## Tuning the minimum direct gap of GaAlN2 (P4/mmm) by strain along [001] under uniaxial stress

This exercise finds the strain along [001] under uniaxial stress giving GaAlN2 (P4/mmm) a minimum direct gap of 1.85 eV, within 0.01 eV. All runs are PBE calculations in FLEUR MaX-R8.1. The calculations can be set up for the following settings and no others: -3, -2, -1 and 0 %.

We start at −2 % and obtain 1.91 eV.

The result exceeds the target. A second run at 0 % is needed to see the trend, and it yields 2.04 eV.

A straight line through the last two points hits the target at about −2.9 %. At −3 %, the closest available, we obtain 1.84 eV.

This falls within the tolerance. The search is complete after three runs.

All runs from this section are collected in the following table in the order they were carried out.

```
strain (%)  minimum direct gap (eV)
−2                             1.91
0                              2.04
−3                             1.84
```